This section looks at the transverse strain of GaAl3As4 (Amm2). We look for the strain along [100] under uniaxial stress where it equals −0.401 %, within 0.090 %. All runs use GFN1-xTB in tblite. The runs are limited to -3, -1.5, +1.5 and +3 %.

We start at +3 %. The result is −0.935 %. The result was too low, so the setting had to change. From physics, a crystal that is stretched in one direction usually shrinks across it. This points to +1.5 %, which gave −0.463 %. This result is within the tolerance. The search took two runs in total.